Our aim was to tune the pressure until the volume per atom of GeC (P6_3/mmc) came within 0.030 Å³ of 14.569 Å³. All runs were done in CP2K with LDA. The calculations could be done at 0, 0.5, 1, 1.5 and 2 GPa only.

The first run, at 0 GPa, gives 15.316 Å³. So far the value is too high. We know that pressure lowers the volume per atom, so the next step was 0.5 GPa, which gave 15.066 Å³.

From a straight line through the last two runs we expect the target at about 1.49 GPa. The nearest setting is 1.5 GPa, giving 14.666 Å³. The direction was right but the step too short. At 2 GPa, further along, the result is 14.501 Å³. So the search ends without a match. The results for the neighbouring settings 1.5 GPa and 2 GPa bracket 14.569 Å³, but both are outside the tolerance. We report 2 GPa, which is closest with 14.501 Å³. A straight-line estimate between the two gives about 1.79 GPa.